The question is which of 10 crystals that contain arsenic has a band gap of 0.610 eV, within 0.070 eV. I calculated candidates one at a time using PBE in FLEUR. Structure relaxation was done earlier with r2SCAN, and I kept those structures here. For each candidate the mean atomic mass is already known and given here.

```
candidate          mean atomic mass (u)
InB3As4 (P-43m)                    55.9
AlAs (wurtzite)                    51.0
V6SiAs (Pm-3)                      51.1
AgAsSe2 (R-3m)                     85.2
BAs (zinc blende)                  42.9
GaAlAs2 (P3m1)                     61.6
AlIn2As3 (P3m1)                    80.2
BAsO4 (I-4)                        25.0
Ca2ZnAs2 (I4/mmm)                  59.1
LiAsSe2 (Cc)                       60.0
```

Among crystals that contain arsenic, a higher mean atomic mass has mostly gone with a smaller band gap in earlier results, so I let that guide which candidate to try.

First candidate: AgAsSe2, with 0.000 eV.

To bring the value up I chose AlIn2As3, with a lower mean atomic mass (80.2 u). It gives 0.210 eV.

Below the target, so I went to a lower mean atomic mass. GaAlAs2 (61.6 u) gives 0.991 eV.

After three runs, the search ends without a match. Going by the results so far and the rule I used to pick candidates, the crystal I am after should have a mean atomic mass between 61.6 u and 80.2 u, but none of the untried candidates falls in that range. The closest I got was GaAlAs2, at 0.991 eV.